**Searching crystals that contain aluminium for a wanted density**

In this part we want to find which of 14 crystals that contain aluminium has a density of 7.5 g/cm³, within 0.3 g/cm³. The density is calculated for one candidate at a time with PET-OMat-S in UPET.

Here is the mean atomic mass of each candidate, which is known before the search starts.

| candidate | structure | mean atomic mass (u) |
|---|---|---|
| Al2GaIn2P5 | C2 | 50.8 |
| TaMnAlRh | F-43m | 91.4 |
| Al4GaInAs6 | P3m1 | 61.8 |
| AlMo | Cmme | 61.5 |
| Al2GaSb3 | Imm2 | 81.5 |
| Al6CoAu | P-6m2 | 52.2 |
| Al12CuRu | Amm2 | 34.9 |
| Al3Pt | C2/m | 69.0 |
| La3Al | Cu3Au type | 110.9 |
| Al2GaP3 | Imm2 | 36.1 |
| AlTl3 | P-6m2 | 160.0 |
| AlInCu2Au2 | P-6m2 | 110.5 |
| Na2Al2SiSn | P4mm | 41.1 |
| Ti3Al6Ni2W | P2/m | 50.6 |

For crystals that contain aluminium, a higher mean atomic mass usually goes along with a higher density, based on earlier results. This helped us choose the next candidate.

We started with AlInCu2Au2, which gives 11.4 g/cm³. This is higher than we want, so we went to AlMo, whose mean atomic mass of 61.5 u is lower. We get 6.5 g/cm³. A linear estimate based on the last two results gives a mean atomic mass of about 71.5 u. Of the remaining crystals, Al3Pt is closest at 69.0 u, and its result is 7.4 g/cm³. This matches 7.5 g/cm³ within the tolerance, so the search is over.